### Tuning Cs2GeI3Cl3 (R3m) to a chosen volume per atom by varying the strain along [0001] under uniaxial stress

Our aim is a volume per atom of 36.5 Å³ for Cs2GeI3Cl3 (R3m), within 0.1 Å³. The setting to vary is the strain along [0001] under uniaxial stress, and each run is a PBEsol calculation in Quantum ESPRESSO. Runs can be done at -0.75, 0, +0.75 and +1.5 %, but not at any setting in between or beyond.

The first run, at 0 %, gives 36.7 Å³.

So far the value is too high. Since stretching a crystal usually gives it more volume, the next setting to try is -0.75 %, which gives 36.5 Å³.

That is close enough to the target of 36.5 Å³, so the search ends after two runs.